## The ionisation energy of films with (0001) faces: finding a suitable crystal

Among 11 films with (0001) faces, we seek one whose ionisation energy is 7.1 eV, to within 0.1 eV. Each candidate is calculated in turn with PBEsol, using Quantum ESPRESSO. The table below lists the band gap of the candidates, as obtained in earlier calculations.

| candidate | crystal structure | film | band gap (eV) |
|---|---|---|---|
| Sc2O3(0001) | P-3m1 | 5.6 Å | 3.968 |
| Y2O3(0001) | R-3c | 14.9 Å | 2.338 |
| SnO2(0001) | P3_121 | 10.4 Å | 1.756 |
| Al2O3(0001) | R-3c | 6.5 Å | 5.110 |
| ScAl5O9(0001) | – | 13 Å, Sc at the surface | 1.854 |
| MgTiO3(0001) | R-3 | 13.9 Å | 3.568 |
| LaCl3(0001) | P6_3/m | 6.5 Å | 3.760 |
| ScInO3(0001) | R-3 | 14.4 Å | 2.947 |
| Sn(0001) | P6_3/mmc | 7.6 Å, H-capped | 0.154 |
| SrCd2As2(0001) | P-3m1 | 22.0 Å | 0.181 |
| Si3Br(0001) | – | 10 Å, H-capped, Br at the surface | 0.548 |

Earlier results for films with (0001) faces show that those with a larger band gap mostly have a higher ionisation energy as well. This guides the choice of the next candidate.

1. The first candidate is ScInO3(0001). Its ionisation energy comes out as 6.3 eV.
2. Too low a value calls for a larger band gap. The next candidate is LaCl3(0001), at 3.760 eV, and it yields 6.8 eV.
3. The last two results suggest, on a straight line, a band gap of about 4.248 eV. We therefore calculate Sc2O3(0001), whose band gap of 3.968 eV is the closest remaining, and obtain 7.1 eV.

This meets the requirement, and the search is complete after three runs.